Among 9 crystals that contain tin, we looked for a crystal whose band gap came to 0.71 eV, to within 0.04 eV, running LDA+U in GPAW for one candidate at a time. All the crystal structures had been relaxed beforehand with PBEsol, and those were the structures the calculations used.

We already had the mean atomic mass for each candidate, as the table below shows.

```
candidate  structure  mean atomic mass (u)
In2NiSnO6      P-6m2                  50.3
In2CdSnO6      P-6m2                  55.7
Cd4SiSnO8        I-4                  51.7
Cu4SiSnO8        I-4                  37.8
In2CuSnO6      P-6m2                  50.8
InHgSnO4      Pmc2_1                  71.2
SnSiO3           R3m                  39.0
Mg4SiSnO8        I-4                  26.6
InCuSnO4      Pmc2_1                  51.6
```

We relied on a trend from earlier results for crystals that contain tin: a higher mean atomic mass mostly came with a smaller band gap.

1. First up was InHgSnO4. Its band gap was 0.00 eV.
2. With the result below the target, we chose In2CdSnO6, which had a lower mean atomic mass at 55.7 u, and got 0.00 eV.
3. That was too low, so the next crystal had a lower mean atomic mass. It was In2NiSnO6, with 50.3 u, and it gave 0.00 eV.
4. To bring the value up, the next pick had a lower mean atomic mass. It was SnSiO3, whose mean atomic mass was 39.0 u, and the result was 1.06 eV.

Here is how this one ended. We were aiming for 0.71 eV, and by then the results and the search rule had narrowed the mean atomic mass to the range from 39.0 u to 50.3 u. None of the candidates still untried fell inside it, so the search stopped. The closest value came from SnSiO3, with 1.06 eV.